The aim was to identify which of 12 films with (11-20) faces had a surface energy of 1.089 J/m² within 0.080 J/m². Candidates were calculated one after the other with PET-MAD-S 1.6 in UPET. For each candidate, the mean nearest-neighbour distance had been obtained in earlier calculations. These values are shown below.

```json
[
  {"candidate": "CoPtO2(11-20)", "crystal structure": "R-3m", "film": "5.6 Å", "mean nearest-neighbour distance (Å)": 1.876},
  {"candidate": "AgBr(11-20)", "crystal structure": "wurtzite", "film": "17.4 Å", "mean nearest-neighbour distance (Å)": 2.648},
  {"candidate": "GaInN2(11-20)", "crystal structure": "P3m1", "film": "8.3 Å", "mean nearest-neighbour distance (Å)": 1.956},
  {"candidate": "Pb5SeS4(11-20)", "crystal structure": "R-3m", "film": "6.4 Å", "mean nearest-neighbour distance (Å)": 2.715},
  {"candidate": "Nb2CN(11-20)", "crystal structure": "P3m1", "film": "8.3 Å", "mean nearest-neighbour distance (Å)": 2.022},
  {"candidate": "Ca2ClF3(11-20)", "crystal structure": "R3m", "film": "5.9 Å", "mean nearest-neighbour distance (Å)": 2.284},
  {"candidate": "NbMoN2(11-20)", "crystal structure": "P3m1", "film": "7.3 Å", "mean nearest-neighbour distance (Å)": 2.098},
  {"candidate": "Ga3SbP2(11-20)", "crystal structure": "P3m1", "film": "4.0 Å", "mean nearest-neighbour distance (Å)": 2.355},
  {"candidate": "SnGeSiC(11-20)", "crystal structure": "R3m", "film": "9.4 Å", "mean nearest-neighbour distance (Å)": 2.053},
  {"candidate": "Si7C(11-20)", "crystal structure": "P3m1", "film": "5.4 Å", "mean nearest-neighbour distance (Å)": 2.157},
  {"candidate": "LiCdSn(11-20)", "crystal structure": "P6_3/mmc", "film": "4.8 Å", "mean nearest-neighbour distance (Å)": 2.892},
  {"candidate": "LiGaS2(11-20)", "crystal structure": "P3m1", "film": "3.8 Å", "mean nearest-neighbour distance (Å)": 2.205}
]
```

Candidates were chosen according to earlier findings for films with (11-20) faces, in which a larger mean nearest-neighbour distance mostly accompanied a lower surface energy. The first candidate was Ga3SbP2(11-20), with a calculated surface energy of 0.532 J/m². Since the value fell short of the target, the next candidate was chosen with a smaller mean nearest-neighbour distance. The calculation for Si7C(11-20) (2.157 Å) yielded 1.073 J/m². This value fell within the tolerance, so the crystal was accepted and the search was concluded.